**Finding the biaxial strain in the (0001) plane that gives MgGeN2 (P3m1) a chosen elastic constant C13**

The goal here is to find the biaxial strain in the (0001) plane at which MgGeN2 (P3m1) has an elastic constant C13 of 58.65 GPa, within 0.90 GPa. We answer this with PBEsol, using Quantum ESPRESSO 7.5. Keep in mind that the settings are fixed in advance. Only -3, -1.5, 0, +1.5 and +3 % can be used.

A first calculation at −3 % yields 77.70 GPa.

The first run was made at an extreme setting, and the result was above the target. This leaves settings on one side only. We therefore try −1.5 % next and obtain 72.11 GPa.

If we draw a straight line through the last two results, it meets the target at roughly +2.1 %. We use the closest setting, +1.5 %, and obtain 62.60 GPa.

A straight line through the last two runs reaches the target at about +2.7 %. The nearest available setting is +3 %, which gives 58.74 GPa.

With this result close enough to 58.65 GPa, the search ends after four runs.

The following table shows each of the runs described above, in chronological order.

<table>
<tr><th>strain (%)</th><th>C13 (GPa)</th></tr>
<tr><td>−3</td><td>77.70</td></tr>
<tr><td>−1.5</td><td>72.11</td></tr>
<tr><td>1.5</td><td>62.60</td></tr>
<tr><td>3</td><td>58.74</td></tr>
</table>